**Determination of the biaxial strain in the (001) plane that yields a prescribed mean nearest-neighbour distance in AlIn3N4 (Cm)**

The aim is a mean nearest-neighbour distance of 2.054 Å for AlIn3N4 (Cm), with a tolerance of 0.001 Å. The required biaxial strain in the (001) plane is located by a series of RPBE calculations in SIESTA. The settings considered here are restricted to -1.5, -0.75, 0, +0.75 and +1.5 %.

The first run, at 0 %, yields 2.059 Å. It is known that stretching a crystal usually moves its atoms apart. With the current value too high, the calculation was therefore repeated at -1.5 %, which yielded 2.048 Å. A linear estimate from the last two runs places the target near -0.68 %. The closest setting available is -0.75 %, and it yields 2.054 Å. This lies within the tolerance, and the search was concluded after three runs.